Which thickness of a film with (110) faces brings the mean nearest-neighbour distance of CdGeAs2 (I-42d) to 2.456 Å? We accept anything within 0.003 Å. To find out, we run r2SCAN+D3(BJ)-ATM in the unnamed code. Nothing between the listed points is computed. The available settings are 4.2, 8.4, 12.6 and 16.8 Å.

Start with 12.6 Å. The value comes out at 2.464 Å. The result is too high. We need a second point to see the trend. At 16.8 Å we get 2.468 Å. Wrong direction. The next run is at 4.2 Å, on the other side. The result is 2.411 Å. The runs at 4.2 Å and 12.6 Å enclose the target. So 8.4 Å, lying between them, comes next. It gives 2.455 Å. That result falls inside the tolerance. The search ends here, with four runs in total.